At which biaxial strain in the (001) plane does the strain normal to the plane of HgCdSe2 (Cm) come to 1.9 %, within 0.2 %? To answer this, PET-MAD-S 1.6+D3(BJ) calculations are run in UPET at several settings. The set of settings for which runs can be carried out is fixed to -1.5, -0.75, +0.75 and +1.5 %.

At -0.75 %, the first calculation gives 0.9 %. A result that is too low can be corrected with a known relation, namely that a crystal that is stretched in a plane usually gets thinner across it. Following it, the search continues at -1.5 %, which gives 1.9 %. With this result inside the tolerance, the workflow stops, having used two runs in total.